Selecting from crystals that contain iron by longitudinal speed of sound

The question is which of 11 crystals that contain iron reaches a longitudinal speed of sound of 6.6 km/s, with a tolerance of 0.1 km/s. Candidates are calculated individually with SevenNet-0 in SevenNet 0.13.0. For each candidate, the volume per atom from earlier calculations is given below.

| candidate | volume per atom (Å³) |
|---|---|
| BeFeCoSi (F-43m) | 9.7 |
| NbFe6Si6 (P6/mmm) | 11.8 |
| Ca2VFeO6 (P4/mmm) | 11.5 |
| LaFeGe (P-62m) | 20.7 |
| Fe2Co3Cu2Pt7 (P4mm) | 13.7 |
| HfNbFe4 (F-43m) | 13.8 |
| La2FeMoSi2 (P-4m2) | 21.6 |
| Ca2FeMoSi2 (P-4m2) | 20.6 |
| FeCoB2 (Amm2) | 7.9 |
| Fe8Ni3Cu (P-3m1) | 11.6 |
| Mn2FeIr (Heusler) | 13.0 |

The candidates are crystals that contain iron. For such crystals that contain iron, earlier results link a larger volume per atom with a lower longitudinal speed of sound in most cases. The choice relies on this link. The first candidate is Mn2FeIr, with a longitudinal speed of sound of 4.7 km/s. The value falls short of the target, so the search moves to a smaller volume per atom. FeCoB2, at 7.9 Å³, gives 7.4 km/s. Fitting a straight line to the last two points gives a target volume per atom near 9.4 Å³. BeFeCoSi, with 9.7 Å³, is the nearest candidate left and gives 6.7 km/s. This crystal meets the target, which ends the search.